# Screening crystals of space group R-3m for a target formation energy

Among 12 crystals of space group R-3m, we look for one with a formation energy of -0.5809 eV/atom within 0.0500 eV/atom, calculating candidates one at a time with PBE in Quantum ESPRESSO. The mean nearest-neighbour distance of each candidate, known from earlier calculations, is listed below.

| candidate | mean nearest-neighbour distance (Å) |
|---|---|
| Cd2SeS | 2.79 |
| InPb | 3.47 |
| CdAu4 | 2.94 |
| Sr2N | 2.61 |
| HfTa2Nb2C5 | 2.24 |
| Y3GaN4 | 2.36 |
| KBiO2 | 2.54 |
| Mg2ZnAg3 | 2.77 |
| HfTi6C7 | 2.19 |
| GePbCl4 | 2.88 |
| Ta5Al2C3 | 2.33 |
| ZnPbS2 | 2.70 |

Previous results for crystals of space group R-3m link a larger mean nearest-neighbour distance mostly to a higher formation energy, and the choice is based on this.

1. First, Mg2ZnAg3 is calculated, giving -0.1531 eV/atom.
2. The value exceeds the target, so Y3GaN4, with a smaller mean nearest-neighbour distance of 2.36 Å, comes next and gives -1.2268 eV/atom.
3. From the last two results, a straight line suggests a mean nearest-neighbour distance of about 2.61 Å. Sr2N, with 2.61 Å, is nearest among the rest and gives -0.5581 eV/atom.

It is thus the crystal sought, identified after three runs.